Target: a lattice parameter c of 20.292 Å for MgZn3O4 (P3m1), within 0.030 Å, set by pressure. Runs use PBEsol in VASP. Settings other than 0, 3, 6, 9 and 12 GPa are not available.

The first run, at 0 GPa, gives 20.748 Å. The value so far is too high. Since pressure usually shortens the lattice parameters, the next setting is 6 GPa, which gives 20.429 Å. The last two runs, joined by a straight line, reach the target at about 8.6 GPa. The run at 9 GPa, the nearest setting, yields 20.278 Å. The target 20.292 Å is met within the tolerance, which ends the search after three runs.

Below, the same runs appear in the order in which they were carried out.

| pressure (GPa) | c (Å) |
|---|---|
| 0 | 20.748 |
| 6 | 20.429 |
| 9 | 20.278 |